## Effective hole mass of Ti2ZnGeO6 (R3) as a function of biaxial strain in the (0001) plane

Question: at which biaxial strain in the (0001) plane does the effective hole mass of Ti2ZnGeO6 (R3) reach 2.74 mₑ, within 0.20 mₑ? The answer is obtained from r2SCAN calculations in the unnamed plane-wave code. Calculations are available only at -3, -2, -1 and 0 %.

At 0 %, the calculation yields 4.39 mₑ. Run 1 was placed at a boundary setting and returned a value above the target. All remaining candidates lie on one side of it. The next run, at -2 %, returned 3.18 mₑ. A straight line through the last two results puts the target near -2.7 %. At -3 %, the nearest setting available, the value is 2.42 mₑ. No available setting reaches 2.74 mₑ within the tolerance. The two results that enclose it come from the neighbouring settings -3 % and -2 %. -3 % is the closer one, with 2.42 mₑ. Linear interpolation places the target at about -2.6 %.